Which of 11 films with (110) faces has an ionisation energy of 6.01 eV, within 0.07 eV? We calculate the ionisation energy with LDA in CP2K 2026.2, one candidate at a time. The crystal structures come from an earlier relaxation with PBEsol. Earlier calculations supply the band gaps listed here for all candidates.

| candidate | crystal structure | film | band gap (eV) |
|---|---|---|---|
| Si(110) | Ia-3 | 9.3 Å, H-capped | 0.44 |
| ScAlGaN3(110) | I4mm | 8.6 Å | 1.54 |
| InAlN2(110) | I-42d | 5.0 Å | 0.67 |
| NaBS2(110) | P2_1/c | 8.5 Å | 1.99 |
| Pb3SeS2(110) | I4/mmm | 9.0 Å | 0.76 |
| Si4SbN3O2(110) | – | 9 Å, Sb at the surface | 0.62 |
| SiGe(110) | zinc blende | 9.8 Å, H-capped | 1.09 |
| InCuSe2(110) | I-42d | 4.1 Å | 1.28 |
| ScN(110) | rock salt | 9.5 Å | 0.30 |
| NaTlGeF6(110) | F-43m | 11.7 Å | 5.07 |
| Sc3Ga2N5(110) | I4/mmm | 6.6 Å | 0.77 |

The choice follows a trend seen in earlier results for films with (110) faces. Those with a larger band gap mostly have a higher ionisation energy. For Pb3SeS2(110), the first candidate, the calculation gives 4.68 eV. Since the value is too low, we choose NaBS2(110), whose band gap is larger at 1.99 eV. Its result is 5.18 eV. The value is too low. Next comes NaTlGeF6(110), with a larger band gap of 5.07 eV, and it gives 7.86 eV. After three runs, no candidate remains in the expected range. Judging by the results and the rule behind the search, the wanted crystal should have a band gap between 1.99 eV and 5.07 eV. No untried crystal lies there. The closest result comes from NaBS2(110), with 5.18 eV.